Calculations with PBEsol in Quantum ESPRESSO, done one candidate at a time, were used to find which of 15 crystals that contain germanium has a volume per atom of 13.162 Å³, within 0.600 Å³. Candidates with their known mean atomic mass:

| candidate | structure | mean atomic mass (u) |
|---|---|---|
| Ni2Ge | P6_3/mmc | 63.34 |
| Mg2SiGeN4 | I-4 | 25.67 |
| VGeO4 | Cmmm | 31.26 |
| GeSnO4 | I4_1/a | 42.56 |
| Nb2Ge3C5 | R3m | 46.38 |
| Mo2Si3Ge | Amm2 | 58.13 |
| Ge2Sb2Te5 | Cm | 114.09 |
| GeS2 | I-42d | 45.58 |
| ZrNb2GeO8 | I-42m | 39.80 |
| GeSnS2 | Cm | 63.86 |
| LaTiAlGeO6 | F-43m | 38.24 |
| MgMnGe | P4/nmm | 50.62 |
| HfSi5Ge3C3 | P3m1 | 47.74 |
| Ni4SiGeO8 | F-43m | 33.11 |
| PtWGe2 | Heusler | 131.05 |

Previous results for crystals that contain germanium say that a higher mean atomic mass mostly means a larger volume per atom, at least within this group. The search relies on that.

First candidate: Mg2SiGeN4, with a volume per atom of 11.183 Å³. Below target, so the next candidate has a higher mean atomic mass: Ni4SiGeO8 at 33.11 u. It gives 9.537 Å³. Ni4SiGeO8 breaks the expected trend, which shows that mean atomic mass does not account for everything. Since the value is too low, a higher mean atomic mass is needed. HfSi5Ge3C3, with 47.74 u, gives 14.529 Å³. Linear estimate from the last two points: mean atomic mass about 43.73 u. Nearest candidate left: GeSnO4 at 42.56 u. Result: 10.393 Å³. That is below target. Next is Nb2Ge3C5, with a higher mean atomic mass of 46.38 u. Result: 12.865 Å³. This crystal meets the target within the tolerance. Total: five runs.